At which biaxial strain in the (0001) plane does the band gap of Zn2GaIn3O8 (R-3m) reach 1.393 eV, within 0.010 eV? I answered this with LDA calculations in CP2K 2026.2. The crystal structures were relaxed with r2SCAN before these calculations. Runs are possible at -2.4, -1.2, 0, +1.2 and +2.4 % and at no other settings.

The first run, at 0 %, gives 1.314 eV. Too low so far. With only one point the direction is unclear, so the second run is at +2.4 %, giving 1.117 eV. From a linear estimate over the last two runs, the target should be near −1.0 %. The nearest setting I can use is −1.2 %: 1.360 eV. Not far enough yet, so the next run is further along at −2.4 %, which gives 1.391 eV. That is within the tolerance, so the search ends here.

Here are all the runs described above, in the order I made them.

| strain (%) | band gap (eV) |
|---|---|
| 0 | 1.314 |
| 2.4 | 1.117 |
| −1.2 | 1.360 |
| −2.4 | 1.391 |